### Finding the biaxial strain in the (001) plane that gives ZrHfGe2O8 (I-4) a target strain normal to the plane

The goal is the biaxial strain in the (001) plane that brings the strain normal to the plane of ZrHfGe2O8 (I-4) to −0.8 %, within 0.2 %. We calculate with PBE in VASP 6.6.1. A run is possible at -2, -1, +1 and +2 %, and at no setting in between or beyond.

The search begins at −1 %, which gives 0.9 %. Because the value is too high and a crystal that is stretched in a plane usually gets thinner across it, the search chooses +2 % next. That run returns −1.6 %. From a linear estimate through the last two points, the target lies near +1.0 %. We take +1 %, the nearest setting, and get −0.8 %. The target, −0.8 %, is reached within the tolerance, and the search stops.